Tuning the volume per atom of Ni5AuSn6 (R-3) through the pressure

To find the pressure that gives Ni5AuSn6 (R-3) a volume per atom of 17.1 Å³ (within 0.1 Å³), I ran the unnamed code with r2SCAN+rVV10+SOC at several settings. We can only run it at 0, 4, 8 and 12 GPa.

I started at 0 GPa. That gave 17.6 Å³. We are too high at this point. It is known that pressure lowers the volume per atom. That points to 4 GPa, which gives 17.1 Å³. This lies within the tolerance of the target. The search took two runs.